## The lattice parameter c of MgBi2O6 (P4_2/mnm) as a function of share of Bi replaced by Sb

For MgBi2O6 (P4_2/mnm), we seek the share of Bi replaced by Sb at which the lattice parameter c comes to 9.446 Å within 0.020 Å, using PBEsol calculations in the unnamed plane-wave code. Calculations are available only at 0, 25, 50, 75 and 100 %, so the answer must be chosen from these settings.

In the first run, at 100 %, the value obtained is 9.310 Å.

The opening run, at the outermost setting, returned a value that is too low. The remaining candidates all lie on one side of it, so 75 % follows, with a result of 9.441 Å. The result is within the tolerance, which ends the search after two runs.